Problem: from 9 crystals of two elements, find a crystal with a mean nearest-neighbour distance of 2.1568 Å (tolerance 0.0200 Å). The mean nearest-neighbour distance is computed with revPBE in SIESTA for one candidate at a time.

Known mean atomic masses of the candidates:

| candidate | mean atomic mass (u) |
|---|---|
| Mg2Zn (P-6m2) | 38.00 |
| SiC (P6_3mc) | 20.05 |
| InN (wurtzite) | 64.41 |
| ScN (P6_3/mmc) | 29.48 |
| FeNi (R-3m) | 57.27 |
| NbC (rock salt) | 52.46 |
| CuIr (P4/mmm) | 127.88 |
| TiRu (CsCl type) | 74.47 |
| NiPt (R-3m) | 126.89 |

Earlier results for crystals of two elements show that those with a higher mean atomic mass mostly have a larger mean nearest-neighbour distance. This guides the choice of candidates.

The first candidate is NbC. Its mean nearest-neighbour distance comes out as 2.2503 Å. This is too high, so a crystal with a lower mean atomic mass is taken next: ScN, with 29.48 u. It gives 2.1647 Å. Since this value is within the tolerance of the target, the crystal is the one sought, found after two runs.